Using ABINIT with PBEsol, we vary the biaxial strain in the (0001) plane for Pt2Si (P-62m) until its in-plane stress comes to -4.371 GPa, within 0.700 GPa. Calculations can be done at -2.4, -1.2, +1.2 and +2.4 % only, which sets the resolution of the answer.

The first run, at -1.2 %, gives -2.259 GPa.
The value so far is too high. Since more stretching needs more tensile stress, the next run moves to -2.4 %. It gives -5.574 GPa.
The search ends without a match. Settings -2.4 % and -1.2 % are neighbours, and their results enclose -4.371 GPa, yet both fall outside the tolerance. Closest is -2.4 % at -5.574 GPa. Linear interpolation puts the target near -2.0 %.